The aim is to find a crystal among 10 crystals of space group C2/m that contain sulfur whose density is 6.919 g/cm³, accurate to 0.200 g/cm³. Candidates are run one at a time with PBEsol in GPAW.

We already have the mean atomic mass for all the candidates. It is given in the table below.

| candidate | mean atomic mass (u) |
|---|---|
| ZrTiS4 | 44.56 |
| Zn4TeSe2S | 72.39 |
| Na6LiAgS4 | 31.75 |
| RbCu3S2 | 56.70 |
| Na6LiCuS4 | 28.06 |
| Na6LiAuS4 | 39.17 |
| Ag4TeSe2S3 | 81.32 |
| Pb4Te2SeS | 149.38 |
| Ge4SnSe4S | 75.72 |
| Cd4TeSeS2 | 90.04 |

The choice is guided by earlier results for crystals of space group C2/m that contain sulfur, in which candidates with a higher mean atomic mass mostly have a higher density.

1. For Pb4Te2SeS, the first candidate, the calculated density is 8.296 g/cm³.
2. Too high, then, so we look for a lower mean atomic mass and pick Ag4TeSe2S3 (81.32 u). The result is 6.963 g/cm³.

The calculation for Ag4TeSe2S3 gives 6.963 g/cm³, which meets the target, so the search ends here after two runs.